The aim was to identify the pressure at which CoSn (P6/mmm) has a lattice parameter c of 4.0874 Å, within 0.0070 Å. To this end, PBEsol calculations were carried out with VASP. The available settings are restricted to 0, 5, 10 and 20 GPa.

At 0 GPa, a value of 4.1686 Å was obtained. The value obtained so far was too high. Since pressure usually shortens the lattice parameters, the search moved to 10 GPa, which gave 4.0867 Å. The target of 4.0874 Å is thus met within the tolerance, and the search was concluded after two runs.